We look for a crystal among 14 crystals of two elements with a mean nearest-neighbour distance of 3.3889 Å. A result within 0.0400 Å counts. Each candidate is calculated on its own with r2SCAN+rVV10 in VASP. The mean atomic mass of each candidate is already known. It is listed below.

```
candidate    structure  mean atomic mass (u)
HfO2            P2_1/c                 70.16
LaI3               R-3                129.90
TiSe           WC type                 63.42
GeI2         CdI2 type                108.81
Si7Sn             P3m1                 39.41
SnSe2           P6_3mc                 92.22
Al3Ir       Cu3Au type                 68.29
SnBr4            P-43m                 87.67
Si5C3            P-43m                 22.06
GaSe              C2/m                 74.35
InP        zinc blende                 72.90
BiBr3            P-31m                112.17
MoS2            P6_3mc                 53.36
NaPb3           P4/mmm                161.15
```

The choice was guided by earlier results for crystals of two elements. In that group, those with a higher mean atomic mass mostly have a larger mean nearest-neighbour distance.

Our first candidate is BiBr3, with a calculated mean nearest-neighbour distance of 2.8742 Å. The value is too low, so the next crystal needs a higher mean atomic mass. We try NaPb3 (161.15 u) and get 3.3929 Å. This is within the tolerance of the target. So this is the crystal we were looking for.